# Minimum optical phonon frequency of ScInTe2S (single layer) as a function of biaxial strain in its plane

This experiment determines, with PBEsol in GPAW, the biaxial strain in its plane at which ScInTe2S (single layer) has a minimum optical phonon frequency within 1 cm⁻¹ of 25 cm⁻¹. No setting other than -2, -1, 0 and +1 % can be used in the runs.

At 0 % the first result is 21 cm⁻¹. Below target, direction unknown. Second run at -1 %: 25 cm⁻¹. With this result inside the tolerance, the search is concluded.